# Crystals of space group P3m1: search for a set effective hole mass

Which of 11 crystals of space group P3m1 had an effective hole mass of 0.30 mₑ, to within 0.02 mₑ, was determined by calculating one candidate at a time with r2SCAN in the unnamed code.

Values of the band gap, taken from earlier calculations, were available for all candidates and are listed below.

```json
[
  {"candidate": "AlGa5As2P4", "band gap (eV)": 0.72},
  {"candidate": "Al6SbAs3P2", "band gap (eV)": 0.82},
  {"candidate": "Zn3Cd3Se2S4", "band gap (eV)": 1.66},
  {"candidate": "Al2Ga4As3P3", "band gap (eV)": 1.44},
  {"candidate": "AlB2Sb2As", "band gap (eV)": 0.90},
  {"candidate": "MgCd5Te4Se2", "band gap (eV)": 0.91},
  {"candidate": "Sc3Ga5N8", "band gap (eV)": 2.48},
  {"candidate": "Y3Ga2InN6", "band gap (eV)": 1.24},
  {"candidate": "Mg3Zn2CdO6", "band gap (eV)": 1.24},
  {"candidate": "AlAuS2", "band gap (eV)": 1.57},
  {"candidate": "ZnHg2Pb3Te6", "band gap (eV)": 0.47}
]
```

The choice of candidates followed earlier results for crystals of space group P3m1, in which a larger band gap mostly came with a larger effective hole mass. The first candidate, Mg3Zn2CdO6, gave an effective hole mass of 1.00 mₑ. The result exceeded the target, and ZnHg2Pb3Te6, whose band gap was 0.47 eV, was chosen for its smaller band gap. It gave 0.23 mₑ. From the last two results, a straight line gave a band gap of roughly 0.54 eV for the target. AlGa5As2P4, with 0.72 eV, was nearest among those left and gave 0.23 mₑ. A result that low called for a larger band gap. The next candidate, AlB2Sb2As, with a band gap of 0.90 eV, gave 0.22 mₑ. Against the rule of thumb, the result for AlB2Sb2As lay further from the target than before. The band gap thus did not account for everything, and the search proceeded. Since the value was below the target, the search moved to a larger band gap with MgCd5Te4Se2, at 0.91 eV, which gave 0.32 mₑ. The result matched the target of 0.30 mₑ within the tolerance, so this crystal was the one sought.